We determine the pressure at which the lattice parameter c of AlB3P2N2 (R3m) reaches 29.46 Å to within 0.02 Å, using PBEsol calculations in VASP 6.6.1. Runs are available exclusively at 0, 3, 6 and 9 GPa, and no intermediate settings were examined.

At 0 GPa, the first run returns 29.73 Å. The present value is too high. Because pressure usually shortens the lattice parameters, the appropriate next setting is 3 GPa, and this yields 29.59 Å.

From a linear estimate through the last two points, the target should lie at roughly 5.8 GPa. At 6 GPa, the closest available setting, we obtain 29.46 Å. The target of 29.46 Å is reached at 6 GPa, where the value is 29.46 Å. In total, three runs were needed.